The aim is to find, among 9 tin-doped crystals that contain platinum, one whose change in volume per atom equals 0.98 % within 0.08 %. Candidates are calculated one at a time with MACE-MPA-0, using MACE.

Earlier calculations give the distance to the site's neighbours for every candidate, as listed in the following table.

```
candidate  crystal structure                      defect  mean distance to neighbours (Å)
LiGa2Pt              Heusler  Sn-doped, cell of 32 atoms                           2.7717
AlPt2                   Pnma  Sn-doped, cell of 24 atoms                           2.7736
MnPt3             Cu3Au type  Sn-doped, cell of 32 atoms                           2.8204
Li6PtPb2               P-62m  Sn-doped, cell of 27 atoms                           2.9616
Al3Pt2                 P-3m1  Sn-doped, cell of 45 atoms                           2.9013
CdPtF6                   R-3  Sn-doped, cell of 32 atoms                           2.0014
ZnCdPt2               P4/mmm  Sn-doped, cell of 32 atoms                           2.9244
AlPt3             Cu3Au type  Sn-doped, cell of 32 atoms                           2.8399
TiPt3             Cu3Au type  Sn-doped, cell of 32 atoms                           2.8362
```

The choice of candidates follows a trend from earlier results for tin-doped crystals that contain platinum: a larger distance to the site's neighbours mostly comes with a smaller change in volume per atom.

As the first candidate, Sn-doped ZnCdPt2 has a change in volume per atom of 0.21 %. Since the result falls short of the target, the next candidate has a smaller distance to the site's neighbours. This is Sn-doped AlPt2 (2.7736 Å), which gives 2.15 %. Linear estimation from the last two results points to a distance to the site's neighbours of about 2.8645 Å. We take Sn-doped AlPt3, whose distance to the site's neighbours of 2.8399 Å is the closest available, and obtain 1.29 %. The value is too high. We therefore turn to Sn-doped Al3Pt2, whose distance to the site's neighbours is larger at 2.9013 Å, and obtain 0.99 %. With a result matching 0.98 %, this crystal is the one sought, identified after four runs.